# A target density among crystals that contain nitrogen

This search goes through 14 crystals that contain nitrogen for a density of 2.4 g/cm³, within 0.4 g/cm³. LDA calculations in the unnamed plane-wave code treat one candidate at a time. The table lists the known mean atomic mass for each candidate.

| candidate | structure | mean atomic mass (u) |
|---|---|---|
| Ti3InN4 | Pm-3m | 39 |
| HfTi3N4 | Cmmm | 47 |
| Nb2MoN3 | Cmcm | 54 |
| Mn4N | Pm-3m | 47 |
| Ta3V2N5 | Amm2 | 71 |
| Al3In5P4N4 | Cm | 52 |
| Nb2CN | R-3m | 53 |
| AlB2N3 | Fmm2 | 15 |
| Ga2InN3 | P3m1 | 49 |
| Li2SN2O5 | C2 | 15 |
| Sc3AlN4 | Pm-3m | 27 |
| HfW2MoN4 | Pm | 87 |
| V4N3O | Pm-3m | 33 |
| AlN | WC type | 20 |

In earlier results for crystals that contain nitrogen, mean atomic mass and density mostly rise together. A candidate with a higher mean atomic mass is therefore expected to have a higher density.

The search starts with Sc3AlN4, which gives 4.4 g/cm³. Above the target. AlB2N3 has a lower mean atomic mass, 15 u, and gives 2.6 g/cm³. This crystal meets the target of 2.4 g/cm³, and the search ends after two runs.